Using SIESTA 5.4.2 at the LDA level, we search for the pressure at which ZnSiB2C (Pmn2_1) attains a lattice parameter c of 3.83 Å, to within 0.01 Å. No settings other than 0, 3, 4.5 and 6 GPa were included in the calculations.

A first run is performed at 4.5 GPa and gives 3.85 Å.

The result to date is too high. It is established that pressure usually shortens the lattice parameters, so the search continues with 6 GPa, for which a value of 3.82 Å is obtained.

This value meets the target within the tolerance, and no further calculations are required.